Runs with SevenNet-0 in SevenNet determine the biaxial strain in the (0001) plane at which Al2O3 (R-3c) has a density of 3.699 g/cm³, within 0.020 g/cm³. Runs are possible at -3, -1.5, 0, +1.5 and +3 % only.

The initial setting is −1.5 %, and the result is 3.952 g/cm³. So far the result is too high, and stretching a crystal usually lowers its density. The next run therefore uses 0 % and yields 3.867 g/cm³. A linear estimate from the last two runs puts the target near +3.0 %. The run at +3 %, the closest setting available, gives 3.705 g/cm³. The search stops at +3 %, which gives 3.705 g/cm³ and so meets the target. It needed three runs.